**Crystals of space group P3m1 with a prescribed transverse speed of sound**

This entry seeks, among 11 crystals of space group P3m1, one with a transverse speed of sound of 3.6 km/s, within 0.1 km/s. The transverse speed of sound is calculated for one candidate at a time with MACE-MPA-0 in MACE 0.3.16. Each candidate's mean nearest-neighbour distance, taken from earlier calculations, is shown in the following table.

| candidate | mean nearest-neighbour distance (Å) |
|---|---|
| Al5GaAs3N3 | 2.081 |
| Mg3HgSeS3 | 2.510 |
| Mg6TeSe4S | 2.588 |
| TaCoRe | 2.670 |
| InBP2 | 2.136 |
| Cd6TeSe3S2 | 2.656 |
| AlGa2PN2 | 2.019 |
| NiRh2Ru | 2.579 |
| Cd2TeSe | 2.750 |
| GaInP2 | 2.451 |
| ZrCrSiN3 | 2.020 |

Earlier results for crystals of space group P3m1 show that those with a larger mean nearest-neighbour distance mostly have a lower transverse speed of sound. This guides the choice among the candidates.

A first calculation, for InBP2, yields 2.3 km/s.

With the result too low, AlGa2PN2 is chosen for its smaller mean nearest-neighbour distance of 2.019 Å. It returns 3.5 km/s.

That value meets the target of 3.6 km/s, so this crystal is the one looked for.